Screening crystals that contain indium for a target minimum direct gap

Aim: find which of 12 crystals that contain indium has a minimum direct gap of 0.55 eV, within 0.03 eV. The minimum direct gap is calculated with LDA in GPAW with local orbitals, one candidate at a time. Before these calculations, the structures had been relaxed with PBE+D3(BJ). Known mean atomic mass of the candidates:

<table>
<tr><th>candidate</th><th>mean atomic mass (u)</th></tr>
<tr><td>GaInS2 (P-6m2)</td><td>62.2</td></tr>
<tr><td>In4Te2SeS (Cm)</td><td>103.2</td></tr>
<tr><td>In2SeS (P-6m2)</td><td>85.2</td></tr>
<tr><td>GaInSe2 (P-6m2)</td><td>85.6</td></tr>
<tr><td>In2SbI (P6_3mc)</td><td>119.6</td></tr>
<tr><td>LiInBr4 (Cmmm)</td><td>73.6</td></tr>
<tr><td>GaInSe2 (P-3m1)</td><td>85.6</td></tr>
<tr><td>InSe (P6_3/mmc)</td><td>96.9</td></tr>
<tr><td>Ga2In6Se5S3 (P3m1)</td><td>82.5</td></tr>
<tr><td>Ga3InSe2S2 (P3m1)</td><td>68.3</td></tr>
<tr><td>In4Se3S (P3m1)</td><td>91.0</td></tr>
<tr><td>GaInSe2 (P6_3mc)</td><td>85.6</td></tr>
</table>

Among crystals that contain indium, a higher mean atomic mass mostly goes with a smaller minimum direct gap, according to earlier results. We use this to choose the next candidate.

Run 1 is for InSe. It gives 0.16 eV. Below the target. Next candidate: Ga2In6Se5S3, with a lower mean atomic mass of 82.5 u. Result: 0.25 eV. The result is too low. Next is a crystal with a lower mean atomic mass: Ga3InSe2S2, with 68.3 u. It gives 0.54 eV. It matches 0.55 eV within the tolerance. The search ends with this crystal.